The search covers 11 crystals of space group C2/m. Its aim is a volume per atom of 11.17 Å³, within 0.80 Å³. Each step is one calculation with SevenNet-l3i5+D3(BJ) in SevenNet.

The following table lists each candidate with its mean atomic mass.

```
candidate     mean atomic mass (u)
Sb4Te3Se3                    110.7
LiNbO3                        29.6
PtSn2Se2S4                    79.9
Sb2TeSe4                      98.1
Ga4GeO8                       36.9
SnH4N2F2                      21.0
Hf2SnS6                       74.2
HfSeS                         96.5
Bi2Sb2Te3Se3                 128.1
LaMg2TaO6                     46.4
HfTi3O8                       37.5
```

This search draws on earlier results for crystals of space group C2/m. In those, the volume per atom was mostly larger when the mean atomic mass was higher. The next candidate is chosen accordingly.

For PtSn2Se2S4, the first candidate, the volume per atom is 21.60 Å³.

The value is too high. The search moves to a lower mean atomic mass. For Ga4GeO8, with 36.9 u, the result is 11.11 Å³.

The candidate Ga4GeO8 meets the target with 11.11 Å³. The search took two runs.